The question here is which pressure gives LaNbO4 (I4_1/a) a mean nearest-neighbour distance of 1.9652 Å, within 0.0009 Å. I calculated it with PBE in the unnamed plane-wave code. The only settings available for runs are 0, 3, 6 and 9 GPa.

I began with 0 GPa and got 1.9826 Å.

The result so far is too high. Since pressure usually brings the atoms closer together, I moved to 3 GPa, which gives 1.9757 Å.

That step went the right way but not far enough, so I went further, to 9 GPa. It gives 1.9647 Å.

That is close enough to 1.9652 Å, so I ended the search here.

For exactly 1.9652 Å, interpolation between the runs gives about 8.73 GPa.

Here are all the runs described above, in the order I made them.

| pressure (GPa) | mean nearest-neighbour distance (Å) |
|---|---|
| 0 | 1.9826 |
| 3 | 1.9757 |
| 9 | 1.9647 |